Tuning the volume per atom of Y (hcp) through the biaxial strain in the (0001) plane

The question here is at which biaxial strain in the (0001) plane the volume per atom of Y (hcp) reaches 32.6 Å³, within 0.1 Å³, and we answer it with r2SCAN calculations in VASP. Keep in mind, though, that runs are possible at -2, -1, 0, +1 and +2 % and nowhere in between.

First we try 0 %. That gives 33.5 Å³. What we have so far is too high. Physics helps here: stretching a crystal usually gives it more volume. Following that, the next setting is -1 %, and it gives 33.0 Å³. The linear estimate from the last two runs is about -1.8 %. We take -2 %, as close as we can get, which gives 32.6 Å³. That is within the tolerance of the target, so the search stops here.